### Which of the crystals that contain germanium has the wanted effective hole mass

Among 10 crystals that contain germanium, one with an effective hole mass of 1.274 mₑ is wanted. Results within 0.050 mₑ count as a match. The effective hole mass comes from LDA calculations in Quantum ESPRESSO 7.5, done for one candidate after another. The structures used here come from an earlier relaxation with rev-vdW-DF2. Earlier calculations give the band gap for every candidate. We collect them in the following table.

| candidate | structure | band gap (eV) |
|---|---|---|
| GePbO2 | P4/nmm | 1.20 |
| Ge3SnS4 | Pm | 0.87 |
| Y2Ge2Te5 | P-3m1 | 0.84 |
| GeSnO2 | Pmc2_1 | 0.67 |
| MgGeO2 | P4mm | 1.45 |
| GeSnSe2 | Pmc2_1 | 0.53 |
| Ge4TeSeS2 | Pm | 0.41 |
| Ge2BiSbTe5 | P3m1 | 0.37 |
| Y2Ge2O5 | P-3m1 | 0.59 |
| Ge4TeSe2S | Pm | 0.50 |

We use a trend to guide the search. For crystals that contain germanium, earlier results link a larger band gap to a larger effective hole mass in most cases.

The search begins with Ge2BiSbTe5. Its effective hole mass is 0.062 mₑ. The result falls short of the target. The next crystal needs a larger band gap. Ge3SnS4 fits this with 0.87 eV. Its result is 0.429 mₑ. The last result is below the target. So I looked for a larger band gap. MgGeO2 has a band gap of 1.45 eV and gives 1.597 mₑ. From the last two results, a straight line points to a band gap near 1.29 eV. Among those left, GePbO2 has the closest value, 1.20 eV. The calculation gives 1.256 mₑ. This crystal meets the target. No further candidates need to be checked.